Calculations with LDA, performed in VASP 6.6.1, are used to determine the pressure at which Ba2TaBiO6 (P4/mmm) attains a density of 9.080 g/cm³, to within 0.040 g/cm³. The set of settings at which calculations were possible is limited to 0, 4, 8 and 16 GPa.

A first run is made at 8 GPa, giving 8.678 g/cm³. The value obtained so far is too low. Since pressure raises the density, the next run uses 16 GPa, which gives 9.054 g/cm³. With 9.054 g/cm³ at 16 GPa, the target of 9.080 g/cm³ is reached within the tolerance after two runs in total.